Which of 9 films that contain tin comes to an electron affinity of 5.8 eV, give or take 0.1 eV? To find out, LDA calculations in SIESTA are run for one candidate at a time. Earlier calculations have already provided the mean nearest-neighbour distance of every candidate, summarised in the table that follows.

```
candidate          crystal structure                    film  mean nearest-neighbour distance (Å)
GeSnSe2(110)                  Cmc2_1                   4.2 Å                               2.6390
Zr2Sn3O10(110)                     –  7 Å, Zr at the surface                               1.9950
Cd2SnO4(010)                    Pbam                   5.0 Å                               2.0886
CdSnAs2(11-20)                  R-3m                   4.0 Å                               2.5235
ZnSnN2(11-20)                    R3m                   5.1 Å                               1.9544
Zr2AuIrSn2(11-20)                R3m                   4.5 Å                               2.6158
GeSn2C(11-20)                    R3m                   7.8 Å                               2.2801
GeSnO4(010)                     Cmmm                  10.0 Å                               1.9354
Hf2Sn3O10(110)                     –  7 Å, Hf at the surface                               1.9787
```

Within films that contain tin, previous results suggest that a larger mean nearest-neighbour distance usually comes with a smaller electron affinity, so the mean nearest-neighbour distance serves as a guide.

The calculation for Zr2AuIrSn2(11-20), the first candidate, yields an electron affinity of 4.0 eV.

Since the result lies below the target, the next candidate should have a smaller mean nearest-neighbour distance. The crystal Zr2Sn3O10(110), with 1.9950 Å, gives 4.1 eV.

As the result is too low, the search moves to a smaller mean nearest-neighbour distance and takes ZnSnN2(11-20) (1.9544 Å), which comes out at 5.2 eV.

The value is too low, which points to a smaller mean nearest-neighbour distance. The next choice, GeSnO4(010) at 1.9354 Å, yields 6.6 eV.

After four runs, the closest result remains that of ZnSnN2(11-20), at 5.2 eV. The search rule and the values obtained so far indicate that the wanted crystal has a mean nearest-neighbour distance between 1.9354 Å and 1.9544 Å, and as no untried candidate lies in that range, the search ends without a match.